Among 9 crystals of space group P4/mmm that contain bromine, which one has a bulk modulus of 12.94 GPa, within 1.00 GPa? To answer this, we calculate the bulk modulus with PBE in GPAW, one candidate after another.

The formation energy of each candidate is known from earlier calculations. The values are listed below.

\begin{tabular}{lr}
\hline
candidate & formation energy (eV/atom) \\
\hline
Cs2IBr & -1.74 \\
Na2BrCl & -1.59 \\
CsSnBr2Cl & -1.38 \\
Ag2BrCl & -0.25 \\
K2IBr & -1.65 \\
Rb2IBr & -1.68 \\
CsBaBr2Cl & -2.17 \\
NaCuBr2 & -0.85 \\
Sc2PBrCl2 & -1.51 \\
\hline
\end{tabular}

Among crystals of space group P4/mmm that contain bromine, a higher formation energy mostly goes with a higher bulk modulus. We use this to guide the search.

1. We begin with Sc2PBrCl2. The result is 58.97 GPa.
2. The result lies above the target. We therefore turn to a crystal with a lower formation energy: Cs2IBr, at -1.74 eV/atom. Its value is 10.91 GPa.
3. A straight line through the two latest results suggests a formation energy of about -1.73 eV/atom. Since Rb2IBr lies nearest, at -1.68 eV/atom, it is calculated next. The value is 12.36 GPa.

The search is complete after three runs. This is the crystal sought.